The search covers 11 crystals that contain hafnium. Its aim is a formation energy of -2.58 eV/atom, within 0.10 eV/atom. Each step is one calculation with PBE in SIESTA 5.4.2.

The candidates and their known mean atomic masses are listed below.

\begin{tabular}{lrr}
\hline
candidate & structure & mean atomic mass (u) \\
\hline
Hf3Nb5C8 & Amm2 & 68.5 \\
Ca2HfSnO6 & I4/m & 47.3 \\
Ba3HfTi2O9 & P4mm & 55.3 \\
Zr7HfC8 & C2/m & 57.1 \\
ZrHfTiO6 & P3m1 & 46.0 \\
HfTaSi4 & F222 & 78.6 \\
HfGe2N4 & R3m & 54.3 \\
ZrHfSnSe6 & P3m1 & 95.8 \\
HfGeO4 & Pc & 52.5 \\
HfN & rock salt & 96.2 \\
ZrHf3TiN5 & Imm2 & 74.5 \\
\hline
\end{tabular}

Among crystals that contain hafnium, a higher mean atomic mass mostly goes with a higher formation energy. This rule comes from earlier results. It is used to pick the next candidate.

The search starts with HfTaSi4. The result is -0.50 eV/atom. The target is lower. Hence ZrHfTiO6 is tried, whose mean atomic mass is lower at 46.0 u. Its value is -3.22 eV/atom. If the last two results are joined by a straight line, the target corresponds to a mean atomic mass of roughly 53.7 u. Among those not yet calculated, HfGe2N4 (54.3 u) is nearest, and the result is -0.48 eV/atom. The last two results, joined by a straight line, suggest a mean atomic mass of about 47.9 u. Among those left, Ca2HfSnO6 (47.3 u) is closest, and it gives -2.79 eV/atom. The linear estimate from the last two results is a mean atomic mass of roughly 47.9 u. HfGeO4, with 52.5 u, is the closest of those left, and its result is -2.62 eV/atom. The crystal matches the target within the tolerance. No further candidates are needed.